Below, the strain along [100] under uniaxial stress is varied for Mg4SiGe (P4/mmm) until its density lies within 0.005 g/cm³ of 2.568 g/cm³. The calculations were done in VASP with PBE. Keep in mind that runs exist for -3, -1.5, 0, +1.5 and +3 % only.

The first run, at 0 %, gives 2.524 g/cm³. Given that the value is too low and that stretching a crystal usually lowers its density, the appropriate next setting is −1.5 %. It yields 2.548 g/cm³.

A straight line through the last two runs reaches the target at about −2.8 %. The nearest setting available is −3 %, which gives 2.571 g/cm³. That is close enough to the target of 2.568 g/cm³, and the search ends after three runs.